Runs with PBE in SIESTA are used to find a crystal with a band gap of 1.43 eV, within 0.20 eV. There are 14 crystals of space group C2 to choose from, and they are calculated one at a time. Atomic positions and cells were relaxed beforehand with r2SCAN. The mean atomic mass is known for all candidates. The table lists it.

```
candidate      mean atomic mass (u)
ScInSi2O7                     29.81
GaIn3Hg2Se8                  103.37
RhRu                         101.99
LuInSi2O7                     41.63
Si5SnC6                       27.60
Si3Ge3N8                      29.59
LuYSi2O7                      39.28
Sc2AlInSi4O14                 25.82
Zr3Ge3N8                      43.12
Nb4AsN3                       61.07
Nb4AsP3                       67.43
Cd2Sn2AsP3                    78.76
Nb4As3N                       76.30
LuScSi2O7                     35.28
```

Within crystals of space group C2, the band gap is mostly smaller where the mean atomic mass is higher. This rule from earlier results directs the search. The first run is for Nb4AsN3. It gives 0.00 eV. The target is higher than this. A lower mean atomic mass is needed. LuYSi2O7, with 39.28 u, yields 4.86 eV. Too high a value calls for a higher mean atomic mass. The next candidate is Zr3Ge3N8, at 43.12 u. The result is 1.57 eV. This value is close enough to the target. No further crystal is checked.